## Determination of the strain along [11-20] under uniaxial stress at which Ba2LaFe3O9 (P-3m1) reaches a target volume per atom

Target: volume per atom of Ba2LaFe3O9 (P-3m1) equal to 11.290 Å³, tolerance 0.010 Å³. Variable: strain along [11-20] under uniaxial stress. Method: LDA. Program: VASP. Runs are available only at the following settings: -2, -1, 0, +1 and +2 %.

First run: setting 0 %, result 11.236 Å³. The current result is too low. It is known that stretching a crystal usually gives it more volume. Accordingly, +2 % is chosen next. Result: 11.350 Å³. The last two results, joined by a straight line, put the target near +0.9 %. The run is made at +1 %, the closest available setting, and gives 11.292 Å³. This meets the target within the tolerance, which concludes the search.